We want to find, among 8 silver-doped crystals, one with a substitution energy of 1.19 eV give or take 0.10 eV. Each candidate is calculated in turn using VASP 6.6.1 with rev-vdW-DF2.

Earlier calculations give the distance to the site's neighbours of all candidates, collected in the following table.

```
candidate	crystal structure	defect	mean distance to neighbours (Å)
CuSn3O4	P4mm	Ag-doped, cell of 32 atoms	2.4651
Mg2CdSnO4	Pm	Ag-doped, cell of 32 atoms	2.5087
ZnPb2O3	P4mm	Ag-doped, cell of 24 atoms	2.1441
GeSb2Te4	R3m	Ag-doped, cell of 28 atoms	2.8508
CdH2O2	P-3m1	Ag-doped, +1% biaxial strain in the (0001) plane, cell of 30 atoms	2.3501
ZnPbS2	P6_3mc	Ag-doped, cell of 32 atoms	2.4141
FeI2	CdI2 type	Ag-doped, cell of 24 atoms	2.9169
MgIn2Se4	R-3m	Ag-doped, cell of 28 atoms	2.7448
```

In earlier results for silver-doped crystals, the substitution energy was mostly lower where the distance to the site's neighbours was larger. We use that to pick the next candidate.

1. We start with Ag-doped MgIn2Se4, which gives 2.99 eV.
2. The result is above the target. Next is Ag-doped FeI2, whose distance to the site's neighbours is larger at 2.9169 Å, and it comes out at −0.25 eV.
3. A straight line through the last two results puts the target at a distance to the site's neighbours of about 2.8404 Å. Of the candidates left, Ag-doped GeSb2Te4 comes nearest with 2.8508 Å, and it gives 0.34 eV.

This is where the search stops. Judging by the results and the guiding rule, a matching crystal would have a distance to the site's neighbours somewhere between 2.7448 Å and 2.8508 Å. Among the candidates not yet tried, none lies there. The closest result so far is 0.34 eV, for Ag-doped GeSb2Te4.